The aim was to identify, among 11 crystals of space group Cmmm, a crystal whose electronic permittivity is 2.560 to within 0.100, with each candidate calculated in turn by PBEsol in VASP.

From earlier calculations, the band gap is available for all candidates. These values are listed below.

```
candidate   band gap (eV)
Mg3ZnS4               1.2
BaSrO4                2.4
TiSi3O8               1.7
LiAlF4                7.5
TiSn3O8               1.8
RbKAl2F8              7.0
NbGaO4                1.6
Cs2PtI2Cl2            1.4
TiGe3O8               1.5
Si3SnO8               3.3
HfSiGe2O8             2.3
```

Since earlier results for crystals of space group Cmmm show that a larger band gap mostly goes with a lower electronic permittivity, the candidates are chosen with this in mind.

Calculated first, TiSn3O8 has an electronic permittivity of 5.154. The value lies above the target, and the next candidate, RbKAl2F8, has a larger band gap of 7.0 eV. It yields 2.058. The value lies below the target, and the next candidate, Si3SnO8, has a smaller band gap of 3.3 eV. It yields 3.752. The search therefore concludes without finding a suitable crystal. According to the guiding rule and the values obtained so far, the band gap of the wanted crystal should lie between 3.3 eV and 7.0 eV, but every untried candidate lies outside this window. The nearest value, 2.058, was found for RbKAl2F8.